### Screening of crystals that contain aluminium for a chosen longitudinal speed of sound

Among 13 crystals that contain aluminium, one with a longitudinal speed of sound of 6.078 km/s is sought. The tolerance is 0.060 km/s. Calculations use GFN1-xTB in tblite and cover one candidate per run. The following table gives the volume per atom of the candidates. These values come from earlier calculations.

```
candidate,structure,volume per atom (Å³)
Al4GaInAs2P4,C2,22.4
AlGa3In2As3P3,P1,23.5
Al3Ga2AsP4,R3m,21.9
Al3Ga4As7,P1,23.0
Al3Ga2InAs4P2,P1,22.7
Al7AsP6,Cm,21.5
AlInP2,P-4m2,23.7
Al3BAs2P2,Pm,19.0
AlAs,zinc blende,21.7
AlGa2As2P,P3m1,22.7
Al8As5P3,P2,21.5
AlGaIn3P5,C222_1,24.4
Al3In4P7,R3m,24.2
```

For crystals that contain aluminium, earlier results link the volume per atom to the longitudinal speed of sound. A larger volume per atom mostly means a lower longitudinal speed of sound. Candidates are chosen accordingly. The first calculation is for Al3Ga4As7. The result is 4.667 km/s. Since the value is too low, Al3BAs2P2 follows. Its volume per atom of 19.0 Å³ is smaller. The calculation gives 6.247 km/s. Too high. The next pick is Al7AsP6, whose volume per atom is larger, at 21.5 Å³. It gives 6.903 km/s. Against expectation, Al7AsP6 moved the result away from the target. The volume per atom does not explain everything. Since the value is too high, Al3Ga2InAs4P2 follows. Its volume per atom of 22.7 Å³ is larger. The calculation gives 4.513 km/s. By a straight line through the last two points, the target needs a volume per atom of about 21.9 Å³. Of the remaining crystals, Al3Ga2AsP4 is closest with 21.9 Å³. It yields 6.046 km/s. This crystal is the one sought. The search ends after five runs.